Search among crystals of space group Cm for a given effective hole mass

Which of the 15 crystals of space group Cm reaches an effective hole mass of 0.42 mₑ, within 0.03 mₑ? To answer this, rev-vdW-DF2 calculations in CP2K 2026.2 are run for one candidate at a time. All calculations start from structures previously relaxed with PBEsol. For each candidate, the band gap is already known from earlier calculations:

\begin{tabular}{lr}
\hline
candidate & band gap (eV) \\
\hline
Al5GaAs4P2 & 1.53 \\
Al3Ga2InP6 & 1.55 \\
Al3GaIn2P6 & 1.47 \\
K2Li3TlI3Br3 & 3.34 \\
Al2Ga2SbAs2P & 0.50 \\
Si5Ge6Sn & 0.33 \\
Sn4P4I3Br & 0.35 \\
Al2GaIn3N6 & 0.92 \\
AlGaO3 & 3.10 \\
KLi3Tl2I3Br3 & 2.54 \\
AlGa3SbAs2P & 0.35 \\
Ge4SnTe5 & 0.30 \\
Al3GaSbAs2P & 0.84 \\
Al2Ga9InN12 & 1.95 \\
AlGa9In2N12 & 1.49 \\
\hline
\end{tabular}

The choice draws on earlier results for crystals of space group Cm: those with a larger band gap mostly show a larger effective hole mass.

1. A first calculation, for Al2GaIn3N6, yields an effective hole mass of 0.38 mₑ.
2. Since the result is below the target, the next candidate has a larger band gap. The choice is Al3GaIn2P6 (1.47 eV), which gives 0.26 mₑ.
3. The result for Al3GaIn2P6 moved away from the target, against the rule of thumb, so the band gap is not all that counts. The search continues. With the result too low, Al3Ga2InP6 is chosen for its larger band gap of 1.55 eV. It yields 0.27 mₑ.
4. This is too low, so a crystal with a larger band gap is next: Al2Ga9InN12, with 1.95 eV. It gives 0.44 mₑ.

Here the search stops, since this crystal meets the target within the tolerance.